## Finding the biaxial strain in the (11-20) plane that gives AlGaBAs3 (P3m1) the wanted density

The task is to find the biaxial strain in the (11-20) plane that brings the density of AlGaBAs3 (P3m1) to 4.58 g/cm³, within 0.01 g/cm³, using LDA in SIESTA. Here the choice is fixed in advance: a run is possible at 0, +1, +2 and +3 % and at no other setting.

Our first run is at 0 %, and it returns 4.71 g/cm³.

With the value too high, and given that stretching a crystal usually lowers its density, the next setting to try is +1 %. It gives 4.64 g/cm³.

A linear estimate from the last two runs points to about +1.9 %. Taking the nearest available setting, +2 %, we get 4.58 g/cm³.

Here the result is inside the tolerance, and the search is done after three runs.